Which of 16 crystals of space group R3m has a mean nearest-neighbour distance of 2.333 Å, within 0.020 Å? To find out, we calculate the mean nearest-neighbour distance with vdW-DF-C09 in SIESTA 5.4.2, one candidate at a time.

The table below gives the mean atomic mass, which is known for all candidates:

| candidate | mean atomic mass (u) |
|---|---|
| ZnCdTe2 | 108.25 |
| BiSbTe2Se | 132.98 |
| Zn5SeS4 | 53.41 |
| Cu5SeS4 | 52.49 |
| CoNi2Ru2Si10 | 43.95 |
| SnSeS | 76.58 |
| GaBSb2 | 81.01 |
| SiPbP2 | 74.31 |
| Ta5AlSiC3 | 99.59 |
| Al7As3P4 | 38.40 |
| Ga2In2Sb3As | 101.16 |
| SnPbSb2 | 142.36 |
| Si3Ge4Sn3 | 73.09 |
| Ga8SbAs2P5 | 61.52 |
| AlSbAsP | 63.66 |
| InSe | 96.90 |

Previous results give us a rule of thumb for crystals of space group R3m. When their mean atomic mass is higher, their mean nearest-neighbour distance is mostly larger too, and this guides the choice.

We start with BiSbTe2Se, which comes out at 3.040 Å.

That is too high, so the next pick has a lower mean atomic mass: CoNi2Ru2Si10, at 43.95 u. It gives 2.344 Å.

With this result, the search is over: this is the crystal we wanted, found after two runs.